Finding the thickness of a film with (11-20) faces that gives TiAlN2 (P3m1) its target mean nearest-neighbour distance

For TiAlN2 (P3m1), we are looking for the thickness of a film with (11-20) faces that gives a mean nearest-neighbour distance of 1.8587 Å within 0.0010 Å. Each run is a PBEsol calculation in VASP 6.6.1. Runs are only possible at 4.7, 6.3, 7.9 and 9.5 Å.

Starting from 7.9 Å, we get 1.8724 Å.

Since the value is too high and one run can't show the direction, we checked 4.7 Å as well, which gives 1.8581 Å.

This meets the target of 1.8587 Å within the tolerance, and the search is finished.